Search for a target Young's modulus among crystals that contain phosphorus

We looked for a Young's modulus of 256.98 GPa, within 10.00 GPa, among 11 crystals that contain phosphorus. One candidate at a time was calculated with PET-OMat-S in UPET.

The volume per atom of each candidate is known from earlier calculations and is listed below.

| candidate | volume per atom (Å³) |
|---|---|
| CaHfPN (R3m) | 16.7 |
| Be2Ge2AsP3 (Pm) | 18.4 |
| Si3P4 (P31c) | 20.6 |
| Ga3SbAsP (Pmm2) | 24.8 |
| Ta3NbP4 (Pmm2) | 16.0 |
| Pd2Sb2PBr (P2_1) | 21.7 |
| TaWMoP3 (R3) | 15.0 |
| TaNbAsP (Pmm2) | 16.9 |
| Ga4InSb4P (R3m) | 29.4 |
| BaFe2AsP (I4mm) | 19.2 |
| Co2PCl (P-4m2) | 14.7 |

In earlier results for crystals that contain phosphorus, crystals whose volume per atom is larger mostly have a lower Young's modulus. We rely on this trend when selecting candidates.

We started with Ga3SbAsP, which gave 88.57 GPa. The last result fell short of the target. We therefore moved to a smaller volume per atom and calculated TaNbAsP (16.9 Å³), obtaining 253.85 GPa. It is therefore the crystal that was looked for. The search required two runs.